The aim is to find, among 11 crystals of space group R3m, one with a volume per atom of 20.90 Å³ ± 0.80 Å³. Candidates are calculated one by one with r2SCAN in VASP. The table below gives the known mean atomic mass for each candidate.

| candidate | mean atomic mass (u) |
|---|---|
| SnPb4TeS4 | 120.33 |
| SrCaNF | 40.18 |
| CuSbTe2 | 110.13 |
| K2HN | 23.30 |
| SrSnO2 | 59.58 |
| MgZn2CdO4 | 41.43 |
| TiCrSiC | 34.99 |
| ZnCdO2 | 52.45 |
| GaIn3Sb4 | 112.65 |
| Si2Sn2C | 61.12 |
| CsRb3Li2In2Cl12 | 52.91 |

Among crystals of space group R3m, earlier results link a higher mean atomic mass to a larger volume per atom in most cases. We use this to choose.

The first candidate is SnPb4TeS4. Its volume per atom comes out at 27.71 Å³. This is too high. A crystal with a lower mean atomic mass is next: GaIn3Sb4, with 112.65 u. It gives 33.67 Å³. The result for GaIn3Sb4 moved away from the target, against the rule of thumb. The mean atomic mass is not all that counts. The search continues. To bring the value down, a crystal with a lower mean atomic mass is chosen. This is CsRb3Li2In2Cl12 (52.91 u), which gives 27.05 Å³. The value is above the target, so we pick a lower mean atomic mass. K2HN has 23.30 u and gives 20.52 Å³. That is within the tolerance, so this crystal is the one sought. The search took four runs.